## Tuning the band gap of KF (rock salt) by isotropic strain

I want to find the isotropic strain at which KF (rock salt) has a band gap of 7.43 eV, within 0.06 eV. For this, I run r2SCAN calculations in the unnamed plane-wave code. I can run the calculations only at the following settings: -5.94, -3, -2.09, 0, +4.05 and +4.79 %.

At 0 %, the first calculation yields 6.91 eV. This is too low. With only one run, I cannot tell which way to go, so I try -2.09 % next. It gives 7.27 eV.

A straight line through the last two runs reaches the target at about -3.02 %. The nearest available setting is -3 %, which gives 7.43 eV. That meets the target of 7.43 eV within the tolerance, and the search ends after three runs.